## Search over biaxial strain in the (0001) plane for a target volume per atom in SiC (R3m)

The aim here is to find the biaxial strain in the (0001) plane at which the volume per atom of SiC (R3m) reaches 11.26 Å³ within 0.03 Å³, using MACE-MPA-0 calculations in MACE. Runs are available at 0, +1.2, +2.4 and +3.6 % and at no other settings, which means the setting in question can only be one of these.

The search begins at +1.2 %, where the result is 10.79 Å³. It is known that stretching a crystal usually gives it more volume. With the current value too low, this pointed the search toward +2.4 %, and the run there gave 11.01 Å³. From a straight line through the last two runs, the target should be reached at about +3.8 %. The next run is therefore made at +3.6 %, the nearest setting available, and gives 11.25 Å³. Since the value is within the tolerance, the search ends at this run, having used three runs in total.